# Which of the crystals that contain magnesium has the effective electron mass we want

Here there are 13 crystals that contain magnesium, and the goal is the one whose effective electron mass comes to 0.212 mₑ, within 0.020 mₑ. Each candidate is calculated separately with LDA, using GPAW. The crystal structures were relaxed beforehand with PBEsol, and these calculations start from those structures. From earlier calculations we already know the minimum direct gap of each candidate, which is listed here:

| candidate | structure | minimum direct gap (eV) |
|---|---|---|
| MgZnSe2 | R3m | 1.45 |
| MgZn3O4 | P3m1 | 1.15 |
| MgZnAl4O8 | F-43m | 4.45 |
| Mg2ZnCdTe4 | Pm | 1.12 |
| Mg3H2Cl4 | I4/mmm | 3.54 |
| Mg2AsI | P3m1 | 0.56 |
| MgAg2SiTe4 | I-4 | 0.72 |
| MgTe2 | Pa-3 | 0.95 |
| Mg3CdTe4 | Cm | 1.65 |
| MgMoN2 | P6_3/mmc | 1.61 |
| NaMgBO3 | C2/c | 3.64 |
| Mg7CdTe2S6 | P3m1 | 0.60 |
| MgCdSn2O6 | R3 | 1.79 |

Earlier results for crystals that contain magnesium show that a larger minimum direct gap mostly goes with a larger effective electron mass, and we use that to pick the next candidate.

We start with Mg2AsI, and its effective electron mass comes out as 0.139 mₑ. The value is too low. The next choice is therefore Mg2ZnCdTe4, which has a larger minimum direct gap of 1.12 eV, and its result is 0.101 mₑ. Contrary to the rule of thumb, Mg2ZnCdTe4 ends up further from the target. Clearly more than the minimum direct gap matters, but the search continues. Since that is too low, MgCdSn2O6, with a larger minimum direct gap of 1.79 eV, is next. Result: 0.227 mₑ. So the search stops here, since this crystal is the one we were after, found after three runs.